The elastic constant C44 of crystals that contain magnesium and a search for a target value

This part looks for a crystal among 11 crystals that contain magnesium whose elastic constant C44 is 15 GPa, with a tolerance of 2 GPa. Candidates are calculated one after the other with SevenNet-0+D3(BJ), using SevenNet 0.13.0. The mean nearest-neighbour distance of each candidate is already known from earlier calculations and is listed in the table below.

| candidate | structure | mean nearest-neighbour distance (Å) |
|---|---|---|
| MgZnRh4O8 | F-43m | 2.024 |
| MgZnCd2S4 | P3m1 | 2.424 |
| Mg2SiSnO6 | R3 | 1.889 |
| MgZn2CdO4 | P3m1 | 2.004 |
| Mg4TeSe3 | P3m1 | 2.589 |
| Mg2SiGeO6 | R3 | 1.857 |
| Mg2HfGeO6 | R3 | 1.969 |
| Mg2PBr | R3m | 2.463 |
| Mg2GeSnO6 | R3 | 1.967 |
| MgHf2ZnO6 | R3 | 2.036 |
| MgZnIn4O8 | F-43m | 2.082 |

Earlier results for crystals that contain magnesium show that those with a larger mean nearest-neighbour distance mostly have a lower value of the elastic constant C44. This was used to guide the choice of candidates.

Starting with Mg2SiGeO6, the elastic constant C44 comes out as 83 GPa. This is too high, so the next candidate has a larger mean nearest-neighbour distance: Mg2PBr, with 2.463 Å. It gives 5 GPa. A linear estimate points to a mean nearest-neighbour distance of about 2.385 Å. Among the remaining crystals, MgZnCd2S4 is closest (2.424 Å). For it, 16 GPa is found. This is within the tolerance of the target, so this crystal is the one that was looked for.